Out of 8 crystals of space group Cmcm that contain tin, one is sought whose longitudinal speed of sound equals 6.1 km/s within 0.1 km/s. The longitudinal speed of sound is computed candidate by candidate with PBEsol in VASP.

The starting point is the mean nearest-neighbour distance of each candidate, taken from earlier calculations. The table lists them.

<table>
<tr><th>candidate</th><th>mean nearest-neighbour distance (Å)</th></tr>
<tr><td>Si3Sn</td><td>2.3990</td></tr>
<tr><td>BaSn</td><td>3.2706</td></tr>
<tr><td>SrSn</td><td>3.1787</td></tr>
<tr><td>SnSbClO2</td><td>2.3843</td></tr>
<tr><td>Na2SnO3</td><td>2.0685</td></tr>
<tr><td>Sn</td><td>2.8159</td></tr>
<tr><td>CaSn</td><td>3.0619</td></tr>
<tr><td>Li4SnO4</td><td>1.9462</td></tr>
</table>

In crystals of space group Cmcm that contain tin, the longitudinal speed of sound and the mean nearest-neighbour distance have mostly varied in opposite directions in earlier results. The search relies on this tendency when choosing candidates.

1. The first candidate is CaSn. Its longitudinal speed of sound comes out as 4.1 km/s.
2. The value falls short of the target, so the search moves to a smaller mean nearest-neighbour distance. The next candidate, Na2SnO3, has 2.0685 Å. It yields 4.9 km/s.
3. The target lies above this value. The next crystal should have a smaller mean nearest-neighbour distance, and Li4SnO4, at 1.9462 Å, is chosen. Its result is 6.0 km/s.

With this result the sought crystal is found. The search is complete.